Which of 10 crystals of space group R3m has a product of resistivity and mean free path of 101.227 ×10⁻¹⁶ Ω m², within 0.900 ×10⁻¹⁶ Ω m²? We calculate the product of resistivity and mean free path with PBE+D3(BJ) in VASP, one candidate at a time. The table below lists the volume per atom for every candidate, taken from earlier calculations.

| candidate | volume per atom (Å³) |
|---|---|
| TaTe2 | 25.59 |
| InSbTe3 | 30.85 |
| NbSe2 | 20.95 |
| NbS2 | 18.49 |
| NbO2 | 12.27 |
| VSe2 | 19.00 |
| VS2 | 16.21 |
| TaO2 | 12.43 |
| TaSe2 | 20.94 |
| GaSbTe3 | 28.58 |

For crystals of space group R3m, previous results indicate that volume per atom and product of resistivity and mean free path mostly rise together, so that a larger volume per atom points to a larger product of resistivity and mean free path. This serves as a guide in the search.

We begin with NbO2, which gives 11.363 ×10⁻¹⁶ Ω m². Since the result falls short of the target, the next candidate has a larger volume per atom. We take InSbTe3 (30.85 Å³) and find 101.072 ×10⁻¹⁶ Ω m². The result meets the target of 101.227 ×10⁻¹⁶ Ω m², so this crystal is the one sought.